## Screening crystals that contain titanium for a given density of states near the Fermi level

This section asks which of 11 crystals that contain titanium reaches a density of states near the Fermi level of 0.61 states/eV per atom, to within 0.03 states/eV per atom. Candidates are calculated one by one with PBE in VASP. Earlier calculations provide the mean nearest-neighbour distance of the candidates. The following table summarises them.

| candidate | mean nearest-neighbour distance (Å) |
|---|---|
| ZrHfTi3N5 (Imm2) | 2.16 |
| Ti3TaC4 (Pm-3m) | 2.19 |
| Ti3FeSi4 (R3) | 2.47 |
| TiCoCuPt (P4mm) | 2.57 |
| TiCoCuRu (P4mm) | 2.55 |
| TiAlInCu (P4mm) | 2.70 |
| TiTaMo2 (P4/mmm) | 2.77 |
| Hf2Ti2VN5 (R3m) | 2.16 |
| LaTiAl2O6 (R32) | 1.97 |
| Ti3CoSi3Ge (Pm) | 2.46 |
| HfTi3Si4 (Pm) | 2.51 |

Earlier results for crystals that contain titanium point to a relation between mean nearest-neighbour distance and density of states near the Fermi level. A larger mean nearest-neighbour distance mostly comes with a higher density of states near the Fermi level. The search is guided by this relation.

The first calculation is for Hf2Ti2VN5. It yields a density of states near the Fermi level of 0.46 states/eV per atom.

Since the result is too low, Ti3CoSi3Ge is chosen next for its larger mean nearest-neighbour distance of 2.46 Å. It yields 0.61 states/eV per atom.

The result meets the target of 0.61 states/eV per atom within the tolerance. This crystal is the one sought, and the search ends after two runs.